So, for Zr2HfTiO8 (Immm), we're looking for the biaxial strain in the (001) plane where the minimum direct gap comes out at 2.52 eV, within 0.01 eV. Each run is a PBEsol calculation in SIESTA. Before guessing, remember that the setting can only be -1.6, -0.8, 0, +0.8 and +1.6 %, because those are the runs we are able to do.

Starting with 0 %, the result is 2.58 eV. That's too high, and from one run we can't tell which way to move, so the next run is at -1.6 %. It gives 2.68 eV. Put a straight line through the last two results and it crosses the target around +0.96 %. The closest setting on offer is +0.8 %, which gives 2.52 eV. Close enough to 2.52 eV, and the search ends after three runs.